## Picking a crystal by its density from crystals of space group P6/mmm

Which of these 15 crystals of space group P6/mmm has a density of 7.6 g/cm³, within 0.4 g/cm³? We calculate the density for one candidate at a time, using PBEsol in VASP. The table below lists the mean atomic mass of each candidate, which we already know.

<table>
<tr><th>candidate</th><th>mean atomic mass (u)</th></tr>
<tr><td>ZrB2</td><td>37.61</td></tr>
<tr><td>VB2</td><td>24.19</td></tr>
<tr><td>Hf4Zn3</td><td>130.01</td></tr>
<tr><td>YRu3Pb2</td><td>134.42</td></tr>
<tr><td>TaSi2</td><td>79.04</td></tr>
<tr><td>NbC2</td><td>38.98</td></tr>
<tr><td>CdCo6Ge6</td><td>69.37</td></tr>
<tr><td>InAu</td><td>155.89</td></tr>
<tr><td>CeZn2</td><td>90.29</td></tr>
<tr><td>BaGa5</td><td>80.99</td></tr>
<tr><td>BaGa2</td><td>92.26</td></tr>
<tr><td>CaPt5</td><td>169.25</td></tr>
<tr><td>NaLaPt10</td><td>176.06</td></tr>
<tr><td>KBi4IO6</td><td>91.49</td></tr>
<tr><td>InTlSb4</td><td>134.37</td></tr>
</table>

For crystals of space group P6/mmm, a higher mean atomic mass mostly goes with a higher density, as earlier results show. That helps us decide which candidate to try. The first candidate is InTlSb4, which gives 8.2 g/cm³. Since the result is too high, the next candidate should have a lower mean atomic mass. We take Hf4Zn3 (130.01 u) and get 12.2 g/cm³. The result for Hf4Zn3 moved away from the target, against the rule of thumb. So the mean atomic mass does not decide everything here, and we carry on with the search. To bring the value down, we go to a crystal with a lower mean atomic mass: CdCo6Ge6, at 69.37 u. This gives 8.9 g/cm³. With a straight line through the last two results, the target should be at a mean atomic mass of about 45.48 u. Nearest to that among the rest is NbC2, at 38.98 u, which gives 7.4 g/cm³. So this is the crystal we were looking for, and the search stops here after four runs.